**Search for a band gap target among crystals that contain yttrium**

This section searches 12 crystals that contain yttrium for a band gap of 1.58 eV within 0.10 eV, calculating one candidate after another with WC in GPAW. The atomic positions and cell shapes come from an earlier relaxation with PBE.

The following table gives the known mean atomic mass of all candidates.

| candidate | structure | mean atomic mass (u) |
|---|---|---|
| NaYTeSe | R3m | 79.62 |
| YAl2InO6 | Imm2 | 35.37 |
| YAl2InN4 | Cm | 39.21 |
| YAlN2 | P3m1 | 35.98 |
| Y4Pd4SiBi | P4/m | 101.84 |
| YNbBe2Si2 | P-3m1 | 42.67 |
| LaYAl4Rh6 | P6/mmm | 79.43 |
| LuYAl2O6 | I-42m | 41.38 |
| LiYNCl | R3m | 36.33 |
| Y4AlPd4Bi | P4/m | 101.73 |
| Y2ScAlN4 | Pmm2 | 38.22 |
| YSc2N3 | Immm | 36.81 |

For crystals that contain yttrium, earlier results indicate that the band gap is mostly smaller where the mean atomic mass is higher. The search uses this as a guide. YNbBe2Si2 is calculated first. Its band gap is 0.00 eV. The result falls short of the target. The next candidate has a lower mean atomic mass: YAl2InO6 (35.37 u), giving 2.22 eV. From a straight line through the two latest results, the mean atomic mass sought is about 37.47 u, so YSc2N3, whose mean atomic mass of 36.81 u is nearest among those remaining, is calculated next. It gives 0.00 eV. Since the value lies below the target, YAlN2 is chosen for its lower mean atomic mass of 35.98 u. It yields 1.58 eV. The tolerance is met, and this crystal is the one looked for. The search took four runs.